We search 13 crystals of space group P-43m that contain antimony for a lattice parameter a of 6.48 Å, within 0.07 Å, calculating one candidate at a time with PET-OMat-S+D3(BJ) in UPET.

Below, the mean atomic mass is listed for each candidate. These values are already known.

| candidate | mean atomic mass (u) |
|---|---|
| In4SbAs3 | 100.73 |
| Al4Sb3As | 68.52 |
| B4Sb3P | 54.94 |
| Al4SbAs3 | 56.81 |
| Y4Sb2Te3 | 109.10 |
| In4Sb3P | 106.94 |
| Y4Sb2Se3 | 92.90 |
| Ga4SbAs3 | 78.18 |
| Ga3InSb4 | 101.38 |
| B4SbP3 | 32.24 |
| Al4Sb3P | 63.02 |
| In4SbP3 | 84.25 |
| Y4Sb2S3 | 77.26 |

Previous work on crystals of space group P-43m that contain antimony shows that their mean atomic masses and lattice parameters a mostly increase together, which guides the selection. First comes In4SbAs3, whose lattice parameter a is 6.23 Å. The result is below the target. We turn to Y4Sb2Te3, whose mean atomic mass is higher at 109.10 u, and obtain 7.06 Å. A straight line through the last two results puts the target at a mean atomic mass of about 103.25 u. Of the remaining candidates, Ga3InSb4 comes nearest, with 101.38 u, and it gives 6.23 Å. The last two results, joined by a straight line, reach the target at a mean atomic mass of about 103.71 u. Next comes In4Sb3P, the closest left at 106.94 u, which gives 6.39 Å. No crystal meeting the condition was found in four runs. Taken together with the guiding rule, the results narrow the wanted mean atomic mass to the interval between 106.94 u and 109.10 u. The untried candidates all lie outside it, so the search ends. The closest value obtained was 6.39 Å, for In4Sb3P.